**Which of the crystals of space group P-3m1 that contain iodine has the wanted longitudinal speed of sound?**

The aim here is to find, among 8 crystals of space group P-3m1 that contain iodine, one with a longitudinal speed of sound of 4.99 km/s to within 0.06 km/s. Each candidate is calculated in turn using MACE-MPA-0 in MACE. For reference, the following table lists the mean nearest-neighbour distance of each candidate, taken from earlier calculations.

```
candidate  mean nearest-neighbour distance (Å)
K3I2Cl                                    3.41
Rb3I2Br                                   3.62
Na2AgI3                                   3.18
CsKI2                                     3.70
Y3C2I                                     2.63
Li6I3N                                    2.50
Ag3I2Br                                   3.02
CsNaI2                                    3.49
```

Earlier work on crystals of space group P-3m1 that contain iodine suggests a helpful rule for them: where the mean nearest-neighbour distance is larger, the longitudinal speed of sound is mostly lower. This guides the choice. Starting with Na2AgI3, the calculation gives 2.57 km/s. With the result below the target, we try Y3C2I, whose mean nearest-neighbour distance of 2.63 Å is smaller. Its result is 4.99 km/s. That settles it: this is the crystal the search set out to find.